Candidates from 12 crystals of space group Cmmm are calculated one by one with WC in FLEUR until one has a Fermi velocity of 3.896 ×10⁵ m/s within 0.300 ×10⁵ m/s. The calculations use structures previously relaxed with r2SCAN.

The mean atomic mass of each candidate is already known:

\begin{tabular}{lr}
\hline
candidate & mean atomic mass (u) \\
\hline
NiIr & 125.5 \\
NbCo2Mo & 76.7 \\
TiCo2Mo & 65.4 \\
NiCu3 & 62.3 \\
TaCo2Mo & 98.7 \\
CuAu3 & 163.6 \\
TiSi & 38.0 \\
W2SiGe & 117.1 \\
ZnAu3 & 164.1 \\
NbW & 138.4 \\
VW3 & 150.6 \\
AgAu3 & 174.7 \\
\hline
\end{tabular}

For crystals of space group Cmmm, earlier results indicate that the Fermi velocity is mostly higher where the mean atomic mass is higher. This guides the choice.

1. First, ZnAu3 is calculated, giving 9.151 ×10⁵ m/s.
2. The value exceeds the target, so TiCo2Mo, with a lower mean atomic mass of 65.4 u, comes next and gives 3.353 ×10⁵ m/s.
3. A straight line through the last two results puts the target at a mean atomic mass of about 74.6 u. Of those left, NbCo2Mo (76.7 u) comes nearest and gives 4.090 ×10⁵ m/s.

This result is within tolerance of the target, so this is the crystal sought.